The task is to identify which of 14 crystals that contain chromium has a maximum zone-centre phonon frequency without LO shift within 30 cm⁻¹ of 353 cm⁻¹, calculating the maximum zone-centre phonon frequency without LO shift with r2SCAN in the unnamed code for one candidate at a time.

Values of mean nearest-neighbour distance from earlier calculations are available for all candidates and are shown in the following table.

| candidate | structure | mean nearest-neighbour distance (Å) |
|---|---|---|
| Ti2CrPt | Heusler | 2.6593 |
| CrPt3 | Cu3Au type | 2.7551 |
| Cr2CdS4 | spinel | 2.4353 |
| CrNi4 | I4/m | 2.4383 |
| NbCrN | P4/nmm | 2.0743 |
| Cr2Tl | I4/mmm | 2.5519 |
| TiCrO3 | R3c | 1.9676 |
| CrBO3 | R-3c | 1.5007 |
| CrAgS2 | R3m | 2.4099 |
| Cr2S3 | R-3 | 2.3912 |
| CsLiCrO4 | F-43m | 1.9212 |
| TiCrC2 | R-3m | 2.0721 |
| CrFeO3 | R-3 | 1.9412 |
| CrBiO3 | R3c | 2.0484 |

Among crystals that contain chromium, a larger mean nearest-neighbour distance has mostly gone with a lower maximum zone-centre phonon frequency without LO shift in earlier results, and the search uses this as a guide.

1. The search begins with CrBiO3, which gives 697 cm⁻¹.
2. That is too high, so a crystal with a larger mean nearest-neighbour distance comes next: CrNi4, with a mean nearest-neighbour distance of 2.4383 Å. It gives 290 cm⁻¹.
3. The last two results, on a straight line, place the target near a mean nearest-neighbour distance of 2.3779 Å. We take Cr2S3, the closest of the rest at 2.3912 Å, and obtain 364 cm⁻¹.

This crystal fits the requirement within the tolerance, which completes the search after three runs.